**Finding the strain along [0001] under uniaxial stress that gives ZnSiO3 (R32) a target minimum direct gap**

We search for the strain along [0001] under uniaxial stress that sets the minimum direct gap of ZnSiO3 (R32) to 3.069 eV within 0.020 eV. Each run uses PBE+D3(BJ) in GPAW 26.7.0. The crystal structures were relaxed beforehand with PBE. Calculations are available only at 0, +1.2, +2.4 and +3.6 %.

We begin with 0 %, which gives 3.386 eV. The first run used a setting at one end of the range and gave a value that is too high. Only settings on one side remain. The next run therefore uses +1.2 %, which gives 3.291 eV. A straight line through the last two runs reaches the target near +4.0 %. The nearest available setting is +3.6 %. It gives 3.064 eV. With this result inside the tolerance, the search stops.

The full sequence of runs is summarized below.

```
strain (%),minimum direct gap (eV)
0,3.386
1.2,3.291
3.6,3.064
```